# Finding the share of Sb replaced by As that gives GaIn4Sb5 (Imm2) a chosen volume per atom

Using LDA in CP2K 2026.2, I searched for the share of Sb replaced by As at which GaIn4Sb5 (Imm2) has a volume per atom of 28.66 Å³, with a tolerance of 0.30 Å³. The calculations were limited to the settings 0, 40, 60, 80 and 100 %. Any answer therefore refers to one of these values rather than to a point in between.

At 40 %, the first calculation gives 29.99 Å³. Since this is too high and a single run gives no direction, a second run followed at 60 %, giving 28.76 Å³. Since this is within the tolerance, the search stopped at this point, having taken two runs.